# Identification of a crystal with a specified Debye temperature among crystals of the Cu3Au type

One of 12 crystals of the Cu3Au type with a Debye temperature of 216.02 K, within a tolerance of 6.00 K, is sought. The candidates are calculated in turn with MACE-MPA-0, using MACE 0.3.16. Values of the mean nearest-neighbour distance are available from earlier calculations for all candidates and are summarised in the following table.

| candidate | mean nearest-neighbour distance (Å) |
|---|---|
| InIr3 | 2.8161 |
| Co3Cu | 2.5097 |
| NiW3 | 2.7441 |
| YZr3 | 3.2843 |
| Ni3Au | 2.6170 |
| ScGa3 | 2.9177 |
| YGa3 | 3.0289 |
| LaGa3 | 3.1605 |
| Ti3Zn | 2.8377 |
| TaAg3 | 2.9500 |
| La3Al | 3.5229 |
| LiCd3 | 3.0791 |

For crystals of the Cu3Au type, a larger mean nearest-neighbour distance has mostly been found to go with a lower Debye temperature in earlier results, and the choice of the next candidate is guided accordingly.

The first candidate is YZr3, for which a Debye temperature of 263.32 K is obtained.

Since the value exceeds the target, a candidate with a larger mean nearest-neighbour distance is chosen, namely La3Al (3.5229 Å). The calculation yields 210.46 K.

This crystal is therefore the one that was sought, and the search ends.